Searching crystals that contain phosphorus for a target band gap

Here 11 crystals that contain phosphorus are checked one at a time for a band gap of 1.29 eV, to within 0.20 eV, using HSE06@PBE in GPAW 26.7.0. Relaxation of the structures was done separately, with PBE.

Already known for all candidates is the mean atomic mass, listed below.

| candidate | mean atomic mass (u) |
|---|---|
| Al2Ga6As7P (Cm) | 64 |
| AlGa3As2P2 (Amm2) | 56 |
| AlGa7SbP7 (Cm) | 53 |
| Al3As2P (Imm2) | 44 |
| Al6Ga2As7P (Cm) | 54 |
| AlIn2P3 (P3m1) | 58 |
| K4BeP2 (R-3m) | 32 |
| Li2TaPO6 (R-3) | 32 |
| AlGa4InP6 (P3m1) | 51 |
| Al2Ga2PN3 (Fmm2) | 33 |
| GaPO4 (P3_121) | 27 |

In earlier results for crystals that contain phosphorus, the band gap was mostly smaller where the mean atomic mass was higher. This helps decide which candidate to try. First up is Al3As2P, with a band gap of 2.13 eV. The result is too high. We move to AlGa4InP6, whose mean atomic mass is higher at 51 u, and get 1.66 eV. Since the result is too high, we turn to Al6Ga2As7P, which has a higher mean atomic mass (54 u). It gives 2.13 eV. The result for Al6Ga2As7P moved away from the target, against the rule of thumb. So the mean atomic mass is not all that counts. Since the result is too high, we turn to Al2Ga6As7P, which has a higher mean atomic mass (64 u). It gives 1.33 eV. This is the one. No further candidates are needed.